The aim here is to find the biaxial strain in the (10-10) plane at which SiO2 (P6_222) has a volume per atom of 14.028 Å³, give or take 0.040 Å³. Each run uses PBEsol in Quantum ESPRESSO 7.5. Runs can be done only at -3, -1.5, 0, +1.5 and +3 %, and at no other settings.

First up is 0 %, giving 13.832 Å³.

+3 % comes next, because the value is too low and stretching a crystal usually gives it more volume. This run gives 14.215 Å³.

By a linear estimate from the last two points, the target sits at about +1.5 %. The run at +1.5 %, the closest available, gives 14.025 Å³.

Close enough to 14.028 Å³, so no further runs are needed.

The table below lists every run described above, in the order in which it was made.

```
strain (%)  volume per atom (Å³)
0                         13.832
3                         14.215
1.5                       14.025
```